**Which biaxial strain in the (001) plane brings the density of Sr2TiNbO6 (I4/m) to its target value**

Using AM05 in SIESTA, we searched for the biaxial strain in the (001) plane that brings the density of Sr2TiNbO6 (I4/m) to 5.715 g/cm³, with a tolerance of 0.020 g/cm³. Only the settings -3, -1.5, 0 and +3 % were available for runs, and no values between them have been computed.

The first run, at 0 %, gave 5.495 g/cm³.

The value obtained so far was too low, and since stretching a crystal usually lowers its density, the search moved to -3 %, which gave 5.714 g/cm³.

The target of 5.715 g/cm³ is therefore met at -3 %, where the value is 5.714 g/cm³, and two runs were needed to get there.